# Which of the crystals that contain oxygen has the wanted elastic constant C12

Calculations with LAK in VASP 6.6.1, done one candidate at a time, were used to find which of 11 crystals that contain oxygen has an elastic constant C12 of 58.4 GPa, within 4.0 GPa. Earlier calculations give the following formation energies for the candidates:

| candidate | structure | formation energy (eV/atom) |
|---|---|---|
| WO3 | ReO3 type | -2.37 |
| SrZrO3 | cubic perovskite | -3.61 |
| HfPbO3 | cubic perovskite | -2.92 |
| TiO2 | fluorite | -3.14 |
| BeTeO4 | I-4 | -1.58 |
| PbZrO3 | cubic perovskite | -2.81 |
| ScInO3 | P3m1 | -2.81 |
| SrHfO3 | cubic perovskite | -3.74 |
| ZrO2 | fluorite | -3.76 |
| BeSeO4 | I-4 | -1.48 |
| HfO2 | fluorite | -3.85 |

Earlier results for crystals that contain oxygen show that those with a higher formation energy mostly have a lower elastic constant C12. That guides the choice here. Starting with SrHfO3, the elastic constant C12 comes out as 84.5 GPa. Too high, so next a crystal with a higher formation energy: TiO2 (-3.14 eV/atom), which gives 91.0 GPa. The result for TiO2 moved away from the target, against the rule of thumb, so formation energy is not the only factor. Since the value is too high, a higher formation energy is needed. PbZrO3, with -2.81 eV/atom, gives 92.0 GPa. PbZrO3 breaks the expected trend, which shows that formation energy does not account for everything. Since the value is too high, a higher formation energy is needed. WO3, with -2.37 eV/atom, gives 57.2 GPa. This crystal meets the target within the tolerance. Total: four runs.